The task is to find the share of C replaced by B at which K2PtC2 (P-3m1) has a distance to the site's neighbours of 1.359 Å, within 0.030 Å. The runs use PBEsol in GPAW. Results can be obtained for 0, 8.33, 16.67 and 25 %, and for no other settings.

To begin, 16.67 % is tried, giving 1.415 Å. That is too high, and one run alone does not show which way to go, so a second run is made at 25 %. It gives 1.417 Å. Wrong direction: the value moved away from the target, so 8.33 % is tried on the other side and gives 1.406 Å. Right direction, too short a step: 0 % is tried next and gives 1.275 Å. Conclusion: no setting meets the target. 0 % and 8.33 % are neighbours, and the target of 1.359 Å falls between their results without either coming within the tolerance. Closest is 8.33 % at 1.406 Å, and linear interpolation puts the target near 5.3 %.